Using Quantum ESPRESSO with rev-vdW-DF2, we search for the strain along [010] under uniaxial stress at which Mo4Te4Se3S (Pm) reaches a mean nearest-neighbour distance of 2.5796 Å, within 0.0004 Å. Calculations are available only at the following settings: -2.4, -1.6, -0.8 and 0 %.

We start at -0.8 % and obtain 2.5774 Å. The value so far is too low. Since stretching a crystal usually moves its atoms apart, the next setting should lie on the side this indicates, so we try 0 %. It gives 2.5798 Å.

This lies close enough to the target, and we stop here. If we interpolate between the runs, exactly 2.5796 Å corresponds to about -0.067 %.